**The strain along [010] under uniaxial stress required for a given mean nearest-neighbour distance of Cr3WMo2N6 (Cm)**

This entry determines the strain along [010] under uniaxial stress at which Cr3WMo2N6 (Cm) attains a mean nearest-neighbour distance of 2.0361 Å, within a tolerance of 0.0004 Å. The calculations use PBEsol and were run in VASP 6.6.1. It should be understood that results can be obtained solely at -3, -2, -1 and 0 %.

The initial run is made at 0 %. It gives 2.0410 Å. The value obtained so far is too high. Since stretching a crystal usually moves its atoms apart, the next run is made at -1 %, which gives 2.0388 Å.

Drawing a straight line through the two most recent results, one expects the target at roughly -2.2 %. At -2 %, the nearest setting to this, the value is 2.0360 Å. The deviation from the target is within the tolerance, and the search ends here.